The aim is to find the biaxial strain in the (0001) plane that gives AlN (wurtzite) an effective hole mass of 0.653 mₑ, to within 0.001 mₑ. We run calculations with LDA in FLEUR to find it. Before these calculations, the structures had been relaxed with a different method, PBEsol. Only the following settings are possible for the runs: -2, -1, 0, +1 and +2 %.

The first run is at 0 %. It gives 0.675 mₑ. This is above the target. We cannot yet tell which way to move. A second run at -1 % gives 0.770 mₑ.

The last step went the wrong way. So the next run is at +2 %, on the other side. It gives 0.653 mₑ. So the target of 0.653 mₑ is met within the tolerance. It took three runs.